### A wanted Debye temperature among crystals that contain caesium

The search covers 14 crystals that contain caesium. Goal: a Debye temperature of 368.8 K, within 10.0 K. Each candidate is run separately with SevenNet-l3i5 in SevenNet.

Known from earlier calculations, the mean nearest-neighbour distance values of the candidates are as follows.

| candidate | structure | mean nearest-neighbour distance (Å) |
|---|---|---|
| Cs2MoCl6 | Fm-3m | 2.7039 |
| Cs2Rb3KBr6 | Cmmm | 3.6307 |
| CsRbClF | P4mm | 2.9599 |
| Cs2HfI3Br3 | R3m | 3.0375 |
| Cs4NbTlBr12 | R-3m | 2.9072 |
| Cs4KF5 | C2/m | 2.9067 |
| Cs2AuF4 | I4/mmm | 2.4598 |
| Cs4AgF5 | C2/m | 2.5981 |
| Cs4NbGaBr12 | R-3m | 2.8188 |
| CsAlSiO4 | Pnc2 | 1.8436 |
| CsBiF4 | R-3m | 2.4466 |
| CsSrFe4As4 | C2/m | 2.5260 |
| Cs2LiLuCl6 | R-3m | 2.8143 |
| CsAlSiO4 | P1 | 1.8476 |

In earlier results on crystals that contain caesium, mean nearest-neighbour distances and Debye temperatures mostly move in opposite directions: a larger mean nearest-neighbour distance, a lower Debye temperature. That guides the choice. To begin, Cs4KF5 was calculated. It gives 181.5 K. Below target, so CsAlSiO4 (P1) is chosen for its smaller mean nearest-neighbour distance of 1.8476 Å. It yields 367.7 K. Done in two runs: this crystal is the one that was looked for.